## Selection of crystals that contain potassium by minimum direct gap

Which of 12 crystals that contain potassium has a minimum direct gap of 3.30 eV, within 0.10 eV? The minimum direct gap is calculated for one candidate at a time with PBE in the unnamed code. For each candidate, the formation energy from earlier calculations is as follows.

\begin{tabular}{lr}
\hline
candidate & formation energy (eV/atom) \\
\hline
KLaHf2O6 (P4/mmm) & -3.22 \\
KLaZr2O6 (P4/mmm) & -3.18 \\
K4NbSbO6 (P3) & -1.81 \\
K2CdSiSe4 (I-4) & -0.87 \\
KYHf2O6 (Fm-3m) & -2.98 \\
KScTi2O6 (Fm-3m) & -2.65 \\
K4ZnP2 (R-3m) & -0.42 \\
KIn2AgSe4 (I-4) & -0.61 \\
KInF4 (I-4m2) & -2.49 \\
KTaO3 (cubic perovskite) & -2.66 \\
KLaTi2O6 (P4/mmm) & -3.04 \\
RbKSn2O3 (R-3m) & -1.42 \\
\hline
\end{tabular}

The choice is guided by earlier results for crystals that contain potassium, in which the minimum direct gap is mostly smaller where the formation energy is higher.

Calculation begins with KScTi2O6, whose minimum direct gap is 1.15 eV.

Too low, so the search turns to a lower formation energy, choosing KLaHf2O6 (−3.22 eV/atom), which gives 3.56 eV.

From the last two results, a linear estimate gives a formation energy of about −3.16 eV/atom. The closest candidate left is KLaZr2O6 (−3.18 eV/atom), which gives 3.27 eV.

This meets the target of 3.30 eV within the tolerance, so the crystal is the one looked for.